Which of 12 point defects in crystals that contain arsenic has a change in volume per atom of 1.17 %, within 0.20 %? We calculated the change in volume per atom with PBEsol in VASP 6.6.1, one candidate at a time. Earlier calculations provide the distance to the site's neighbours for all candidates. The table lists them.

| candidate | crystal structure | defect | mean distance to neighbours (Å) |
|---|---|---|---|
| Al2SbAs | R3m | Pb-doped, cell of 28 atoms | 2.8455 |
| Al6AsP5 | Cm | Si-doped, cell of 36 atoms | 2.4222 |
| Ga6SbAs3P2 | P3m1 | Sn-doped, cell of 36 atoms | 2.6276 |
| Al5SbAs2P2 | Imm2 | Ge-doped, cell of 30 atoms | 2.4333 |
| Ga4As3P | P-43m | Te-doped, cell of 32 atoms | 2.6986 |
| AlGaAsN | P3m1 | Fe-doped, cell of 32 atoms | 2.2195 |
| AlGa2As2P | Pm | Mg-doped, cell of 24 atoms | 2.5226 |
| AlAs | wurtzite | Ge-doped, cell of 36 atoms | 2.5171 |
| Ga3In3As5P | Pmm2 | Sn-doped, cell of 24 atoms | 2.6118 |
| In4Sb3As | P3m1 | Ru-doped, cell of 32 atoms | 2.4861 |
| In2AsN | P3m1 | 5.56% Cd | 2.3603 |
| Al5GaAs3P3 | P3m1 | 8.33% S | 2.4387 |

We guided the choice by a trend seen in earlier results for point defects in crystals that contain arsenic. Those with a larger distance to the site's neighbours mostly show a larger change in volume per atom.

We began with Sn-doped Ga6SbAs3P2, which gives 1.77 %. The result exceeds the target. Sn-doped Ga3In3As5P, with its smaller distance to the site's neighbours of 2.6118 Å, gives 1.21 %. It is therefore the crystal we were looking for. The search took two runs.